Task: find the biaxial strain in the (0001) plane at which the strain normal to the plane of NbCrW2N4 (P3m1) reaches −0.5 % within 0.1 %, using r2SCAN calculations in the unnamed code. Only the settings -2, -1, +1 and +2 % are available for runs.

First, at −2 %, the result is 1.0 %. Because a crystal that is stretched in a plane usually gets thinner across it, a value that is too high calls for −1 %. Result: 0.5 %. The last two runs, joined by a straight line, point to about +1.0 %. At +1 %, the closest available, the result is −0.5 %. The result is close enough to −0.5 %, so the search is complete after three runs.